I ask at which pressure the lattice parameter c of LiAgSi2B2 (P-3m1) reaches 7.78 Å, within 0.02 Å, and answer this with PBE calculations in VASP 6.6.1. Calculations were feasible at 0, 1.5, 3, 4.5 and 6 GPa and at no other setting.

The initial run at 0 GPa gives a value of 7.99 Å.
At this point my result was too high. It is known that pressure usually shortens the lattice parameters, so the next setting I chose was 3 GPa, and it yielded 7.79 Å.
This matches the target of 7.78 Å within the tolerance, so I stopped the search after two runs.